**Pressure needed for a chosen mean nearest-neighbour distance in Co3IrSi3Ge (R3)**

I want the pressure at which the mean nearest-neighbour distance of Co3IrSi3Ge (R3) reaches 2.341 Å, within 0.001 Å. I calculate it with PBEsol in VASP. Only 0, 1.5, 3, 4.5 and 6 GPa can be computed, so I stay with those.

First run, at 0 GPa: 2.344 Å. I need to correct a value that is too high. Given that pressure usually brings the atoms closer together, the setting to try is 1.5 GPa. It yields 2.341 Å. This is close enough to 2.341 Å. The search ends after two runs.